This page records a search for the biaxial strain in the (001) plane that brings the volume per atom of Ta2NbN3 (Imm2) to 11.257 Å³ (tolerance 0.030 Å³), using r2SCAN in VASP 6.6.1. Runs are possible at -1.2, 0, +1.2 and +2.4 % and at no other settings.

I started at 0 %, which gives 11.438 Å³. The result so far is too high. Since stretching a crystal usually gives it more volume, I moved to -1.2 %, which gives 11.259 Å³. That is close enough to 11.257 Å³, so I ended the search here.